Selection of crystals that contain boron by minimum direct gap

This search looked among 12 crystals that contain boron for one with a minimum direct gap of 3.18 eV, within 0.20 eV. Candidates were calculated one after another using LDA in GPAW. All crystal structures came from an earlier relaxation with r2SCAN. The table below gives the known mean atomic mass of each candidate.

```
candidate        mean atomic mass (u)
Y2AlBN4 (Cm)                     34.0
Al3BAs2P2 (Pm)                   37.9
BP (R-3m)                        20.9
B6AsN5 (Cm)                      17.5
Al2PbB2O7 (R32)                  32.9
BSbO4 (I-4)                      32.8
AlBN2 (P-4m2)                    16.5
GaIn4BN6 (P3)                    52.0
AlGa3B2N6 (Cm)                   28.5
GaB5As6 (Pmm2)                   47.8
BPS4 (I-4)                       28.3
AlBN2 (Pmn2_1)                   16.5
```

Earlier results for crystals that contain boron showed that those with a higher mean atomic mass mostly had a smaller minimum direct gap. This guided the choice of candidates.

1. First, GaB5As6 was calculated, giving 0.39 eV.
2. To raise the value, a lower mean atomic mass was needed. BPS4, with a mean atomic mass of 28.3 u, came next and gave 2.52 eV.
3. A straight line through the last two results put the target at a mean atomic mass of about 22.3 u. Of the crystals left, BP came nearest (20.9 u), and it gave 2.37 eV.
4. Contrary to the rule of thumb, BP took the value further from the target. The mean atomic mass alone did not decide the outcome, and the search went on. Being too low, this pointed to a crystal with a lower mean atomic mass. The choice was AlBN2 (P-4m2), with 16.5 u, and it gave 3.04 eV.

The search ended here, since this crystal was the one being looked for.